Question: which of 10 crystals that contain iron has an elastic constant C11 of 400.4 GPa, within 7.0 GPa? The elastic constant C11 is calculated with WC in SIESTA 5.4.2, one candidate at a time.

The table lists the formation energy of each candidate. The values come from earlier calculations.

```
candidate     structure  formation energy (eV/atom)
VFeSb      half-Heusler                       -0.17
FeAu3        Cu3Au type                        0.22
AlFeBi2O6            R3                       -1.83
Fe3Au        Cu3Au type                        0.17
FeTe          rock salt                        0.55
FeRh          CsCl type                       -0.03
TaFeSb     half-Heusler                       -0.26
FeSi              P2_13                       -0.57
NbFeSb     half-Heusler                       -0.32
TaFe3             Fm-3m                       -0.11
```

The choice rests on earlier results for crystals that contain iron. In these, the elastic constant C11 mostly falls as the formation energy rises. For FeRh, the first candidate, the calculation gives 290.9 GPa. The last result is too low. So a crystal with a lower formation energy is next: FeSi, with -0.57 eV/atom. It gives 396.0 GPa. This crystal matches the target 400.4 GPa. The search stops after two runs.